Task: find the biaxial strain in the (10-10) plane at which the in-plane stress of ZnAu5Pt6 (P-6m2) reached -5.9 GPa, within 0.5 GPa. Calculations were run with PBEsol in VASP 6.6.1. We could run the calculations at -1.6, -0.8, +0.8 and +1.6 %, and at no other settings.

The series began at -0.8 %, with a result of -2.7 GPa. So far the result was too high. It is known that more stretching needs more tensile stress. On that basis -1.6 % was chosen next. It gave -5.6 GPa. The search ended here, since the result was inside the tolerance. Total: two runs.